The aim is to find, among 10 films with (100) faces, one whose ionisation energy equals 5.559 eV within 0.060 eV. Candidates are calculated one at a time with WC, using SIESTA. Structural relaxation had been carried out with PBEsol before the present calculations.

Earlier calculations provide the band gap of each candidate, listed as follows.

| candidate | crystal structure | film | band gap (eV) |
|---|---|---|---|
| Ga2InN3(100) | Cmc2_1 | 9.9 Å | 1.34 |
| AlB2N3(100) | I-4m2 | 6.8 Å | 1.42 |
| AlInO3(100) | C2/m | 12.6 Å | 2.47 |
| MgZn2O3(100) | Cmc2_1 | 4.9 Å | 2.46 |
| ZnCd2SeS2(100) | Imm2 | 8.1 Å | 1.98 |
| TiCrO4(100) | Pmn2_1 | 5.8 Å | 0.27 |
| TaCrO4(100) | Pmn2_1 | 7.6 Å | 0.15 |
| Al5As3P2(100) | I-4m2 | 4.0 Å | 1.96 |
| Y10Se2O13(100) | – | 11 Å, Se at the surface | 1.22 |
| MgSiO3(100) | C2/m | 15.5 Å | 3.17 |

Among films with (100) faces, a larger band gap mostly goes with a higher ionisation energy, according to earlier results. The search uses this trend.

The calculation begins with AlB2N3(100) and yields 5.439 eV. The value is too low. We therefore turn to Al5As3P2(100), whose band gap is larger at 1.96 eV, and obtain 5.574 eV. This crystal is therefore the one sought, found after two runs.